Search among crystals of space group P-3m1 for a target effective hole mass

Which of 11 crystals of space group P-3m1 has an effective hole mass of 0.342 mₑ, within 0.050 mₑ? The effective hole mass is calculated with PBEsol in GPAW 26.7.0, one candidate at a time.

The minimum direct gap of every candidate is known from previous calculations and is tabulated as follows.

```
candidate   minimum direct gap (eV)
KIrS2                         1.357
Ca2MgS3                       3.222
Cs4PdPtC4                     1.482
Ba3ZrTi2O9                    2.277
Hf2TiO6                       2.001
Mg3Te2S                       1.174
La2SeO2                       2.489
LaYO3                         3.871
ScIn2BiO6                     2.101
Sc2Se3                        1.794
Hf2N2O                        1.973
```

The choice is guided by earlier results for crystals of space group P-3m1: in these, a larger minimum direct gap mostly accompanies a larger effective hole mass.

1. The search begins with ScIn2BiO6. Its effective hole mass is calculated as 1.604 mₑ.
2. This is too high, so a crystal with a smaller minimum direct gap is taken next: Cs4PdPtC4, whose minimum direct gap is 1.482 eV. It gives 0.474 mₑ.
3. Drawing a straight line through the two latest results gives a minimum direct gap of about 1.410 eV. KIrS2, with 1.357 eV, is closest among those left and yields 0.910 mₑ.
4. With KIrS2, the value moved the wrong way, despite the guide. The minimum direct gap does not account for everything, and further candidates are calculated. Since the result is too high, Mg3Te2S is chosen next for its smaller minimum direct gap of 1.174 eV. The result is 0.322 mₑ.

The crystal therefore meets the requirement, and the search stops after four runs.